The minimum direct gap of MoS2 (P6_3/mmc) as a function of strain along [11-20] under uniaxial stress

Calculations with PBE+D3(BJ) in the unnamed code were used to determine the strain along [11-20] under uniaxial stress for which MoS2 (P6_3/mmc) reaches a minimum direct gap of 1.73 eV, within 0.01 eV. Calculations are available only at -1.5, -0.75, 0, +0.75 and +1.5 %, so the answer is limited to these settings.

Starting at +0.75 %, we obtain 1.67 eV. As the result is too low and the direction is not yet known, a second run at 0 % followed, giving 1.70 eV.

By a linear estimate from the last two results the target lies near -0.75 %, so the next run was at -0.75 %, the closest available, giving 1.73 eV. This is within the tolerance, which ends the search after three runs.